### Finding the biaxial strain in the (100) plane that gives TiO2 (Pbcn) its target in-plane stress

We want the biaxial strain in the (100) plane at which the in-plane stress of TiO2 (Pbcn) comes to -5.7 GPa, give or take 0.6 GPa. Calculations with PET-MAD-S 1.6 in UPET 0.3.1 should tell us. Keep in mind that the calculations can only be done at -2, -1, +1 and +2 %.

First up is -1 %, giving -3.0 GPa. So far the result is too high. We know that more stretching needs more tensile stress, so that points to -2 % as the next setting. It gives -6.1 GPa. The search ends here, since this is within the tolerance. Total: two runs.